Locating the pressure at which Ge4TeSe3 (R3m) reaches a set volume per atom

Find the pressure for which the volume per atom of Ge4TeSe3 (R3m) is 21.390 Å³, to within 0.100 Å³. The volume per atom comes from PBEsol calculations in GPAW. The available settings are 0, 2, 4 and 8 GPa. There are no runs at any other setting.

The first calculation, at 0 GPa, yields 22.988 Å³. We know that pressure lowers the volume per atom. With the current value too high, that points to 2 GPa, and the run there gives 22.110 Å³. A straight line through the last two runs reaches the target at about 3.6 GPa. The nearest available setting is 4 GPa, which gives 21.419 Å³. Inside the tolerance. The search finishes after three runs.